The aim is to find, among 10 crystals that contain zirconium, one with a minimum direct gap of 2.6 eV within 0.1 eV. Candidates are calculated one after the other with GLLB-SC in GPAW. The geometries were taken from an earlier relaxation with PBE+D3(BJ).

The mean atomic mass of each candidate is already known and is listed below.

| candidate | mean atomic mass (u) |
|---|---|
| ZrZnI6 (R3) | 114.8 |
| ZrHfSe4 (P2_1/m) | 97.6 |
| ZrPCl (P3m1) | 52.5 |
| ZrHfSi2O8 (Amm2) | 37.8 |
| Zr3HfSe7S (P3m1) | 86.4 |
| ZrBrN (Pmmn) | 61.7 |
| Zr2SeS3 (P3m1) | 59.6 |
| ZrNCl (Pmmn) | 46.9 |
| Zr2HfS6 (C2/m) | 61.5 |
| ZrIN (Pmmn) | 77.4 |

Earlier results for crystals that contain zirconium show that those with a higher mean atomic mass mostly have a smaller minimum direct gap. This trend guides the choice of candidates.

The search begins with ZrNCl. Its minimum direct gap is 3.5 eV.

Being above the target, this calls for a higher mean atomic mass. ZrBrN, at 61.7 u, gives 3.5 eV.

The value is too high, so we turn to ZrIN, whose mean atomic mass is higher at 77.4 u. Its result is 2.6 eV.

This result lies within the tolerance, so this crystal is the one looked for.